Using VASP with PBE, we search for the biaxial strain in the (110) plane that brings the maximum atomic spin moment of MnNi (CsCl type) to 3.43 μB within 0.01 μB. Calculations are available only at -1.2, 0, +1.2 and +2.4 %.

We start at -1.2 % and obtain 3.39 μB. The first run used a setting at one end of the available range and gave a value below the target, so only settings on one side remain. The next run, at 0 %, gives 3.43 μB. This value falls inside the tolerance, which concludes the search.